# Search over share of Zn replaced by Mg for a target bulk modulus in ZnO (zinc blende)

The task is to find the share of Zn replaced by Mg at which the bulk modulus of ZnO (zinc blende) reaches 127.41 GPa, within 1.00 GPa, using PBEsol calculations in the unnamed plane-wave code. Runs are possible at 0, 25, 50, 75 and 100 % only, so the answer has to be one of these settings.

With the setting at 25 %, the first result is 138.07 GPa.

The result lies above the target. To find out which way to move, the next run is made at 75 %, which gives 125.18 GPa.

The runs at 25 % and 75 % lie on either side of the target, so 50 % is chosen next. The result is 131.17 GPa.

None of the settings meets the tolerance. The results for 50 % and 75 %, which are neighbours, lie on either side of 127.41 GPa. Closest is 75 % with 125.18 GPa, and linear interpolation between the two places the target near 66 %.